So, for InBAsP (P3m1): which biaxial strain in the (10-10) plane brings its volume per atom to 18.91 Å³, to within 0.04 Å³? We'll work it out with PBEsol, using VASP 6.6.1. Keep in mind that the choices are -1.6, -0.8, 0, +0.8 and +1.6 %. We can't do a run at any other setting.

We start at 0 % and get 19.07 Å³. So far the result is too high. The physics helps here: stretching a crystal usually gives it more volume. Following that, we pick −0.8 %, which comes out at 18.88 Å³. This is close enough to 18.91 Å³, within the tolerance, so the search is done after two runs.